# A target minimum direct gap among crystals of three elements

The aim is a minimum direct gap of 1.0 eV (within 0.2 eV) among 15 crystals of three elements. PW91 calculations in Quantum ESPRESSO treat one candidate at a time. Prior to these calculations, the geometries were relaxed using PBEsol. Each candidate's mean atomic mass, available beforehand, is tabulated below.

| candidate | structure | mean atomic mass (u) |
|---|---|---|
| Cs2SnBr6 | Fm-3m | 95.99 |
| Pb2SeS | P4/nmm | 131.36 |
| Zn3HgS4 | P3m1 | 65.62 |
| Zn3Cd2S5 | R3m | 58.13 |
| HfSnO4 | Pnc2 | 60.20 |
| TiSiC2 | P3m1 | 24.99 |
| Li2CuI3 | P-3m1 | 76.35 |
| AlGaO3 | R3c | 28.94 |
| GaInN2 | P3m1 | 53.14 |
| AlGa5As6 | P3m1 | 68.76 |
| InTlS2 | R-3m | 95.83 |
| BPO4 | I-4 | 17.63 |
| In3BN4 | P3m1 | 51.41 |
| MgGeO3 | R32 | 28.99 |
| AgAuS | Cmcm | 112.30 |

For crystals of three elements, earlier results show that a higher mean atomic mass mostly goes with a smaller minimum direct gap. This trend guides the choice of the next candidate.

We begin with MgGeO3, obtaining 3.2 eV. A higher mean atomic mass is needed, and Zn3HgS4 (65.62 u) is calculated next, returning 0.9 eV. The result matches the target of 1.0 eV, so this crystal is the one sought.